Calculations with PBEsol in VASP 6.6.1 serve to establish the share of Al replaced by Ga at which Al4Te2SeS (single layer) attains a film height of 4.913 Å, within 0.006 Å. The available runs are restricted to the settings 0, 25, 50, 75 and 100 %.

Starting at 0 %, the calculation returns 5.077 Å. Because the initial run was made at the extreme setting and its value was too high, the search could continue in one direction only. At 25 % the value is 5.046 Å. The last step moved in the right direction but not far enough. The next run, at 50 %, goes further and gives 4.972 Å. A linear estimate from the last two runs places the target near 70 %. The closest setting available, 75 %, yields 4.928 Å. The last step brought the result closer without reaching the target. A further step to 100 % gives 4.912 Å. This lies within the tolerance, and the search is complete after five runs. The setting for exactly 4.913 Å, interpolated between the runs, is about 98.4 %.

Listed in chronological order, the runs were as follows.

\begin{tabular}{lr}
\hline
share replaced (\%) & height (Å) \\
\hline
0 & 5.077 \\
25 & 5.046 \\
50 & 4.972 \\
75 & 4.928 \\
100 & 4.912 \\
\hline
\end{tabular}